For SiGe (zinc blende), we search for the share of Ge replaced by C that brings the Young's modulus to 137.25 GPa, within 9.00 GPa. Each run uses PBE in VASP. Only the settings 0, 25, 75 and 100 % are available for a run, and the search stays within them.

The search begins at 25 %, which gives 158.43 GPa. The value is too high, but one run cannot tell us the direction. So we try 100 % and obtain 433.69 GPa. The direction is wrong, so we switch sides and calculate at 0 %. The result is 135.11 GPa. This lies within the tolerance, so the search stops after three runs.

The next table sums up the runs in the order in which the text describes them.

```
share replaced (%)	Young's modulus (GPa)
25	158.43
100	433.69
0	135.11
```